### Search among films with (11-20) faces for a set electron affinity

Question: which of 11 films with (11-20) faces has an electron affinity of 4.13 eV, within 0.07 eV? The electron affinity is calculated for one candidate at a time, with optB88-vdW in CP2K 2026.2. Structures used here were first relaxed at the PBE level.

Earlier calculations give the band gap of each candidate:

| candidate | crystal structure | film | band gap (eV) |
|---|---|---|---|
| SiGe3(11-20) | P3m1 | 4.0 Å, H-capped | 2.64 |
| Al3Ga2SbAs4(11-20) | R3m | 6.2 Å | 0.31 |
| AlGaIn2N4(11-20) | P3m1 | 8.4 Å | 0.73 |
| AlGaB2N4(11-20) | P3m1 | 4.3 Å | 1.50 |
| Cu3AuSO(11-20) | R3m | 9.8 Å | 0.80 |
| Cd2TeSe(11-20) | P3m1 | 6.8 Å | 1.63 |
| HfAlN2F(11-20) | P-6m2 | 6.6 Å | 0.16 |
| B2PN(11-20) | R3m | 7.3 Å | 0.41 |
| NaYS2(11-20) | R-3m | 4.0 Å | 3.02 |
| Al4GaSbAs4(11-20) | R3m | 6.2 Å | 0.30 |
| TiSiC2(11-20) | P6_3mc | 8.0 Å | 0.92 |

Among films with (11-20) faces, a larger band gap mostly goes with a smaller electron affinity, according to earlier results. The choice follows this.

Run 1 is Al3Ga2SbAs4(11-20). Result: 4.93 eV. The result is above target. Next comes Cd2TeSe(11-20), whose band gap is larger at 1.63 eV, and it gives 4.13 eV. This crystal fits the target, and the search ends after two runs.